## Setting biaxial strain in the plane normal to [111] so that GaN (zinc blende) has the wanted shortest interatomic distance

At which biaxial strain in the plane normal to [111] does the shortest interatomic distance of GaN (zinc blende) reach 1.904 Å, within 0.002 Å? We answer this with LDA calculations in the unnamed code. Only the settings -2.5, -2.08, -1.25, -0.42, 0 and +2.08 % are available, so the search is limited to these values.

The first run, at 0 %, gives 1.929 Å. So far the result is too high. We know that stretching a crystal usually moves its atoms apart, so the next run uses -2.08 %. It gives 1.905 Å. That result is close enough to the target of 1.904 Å, and we stop after two runs.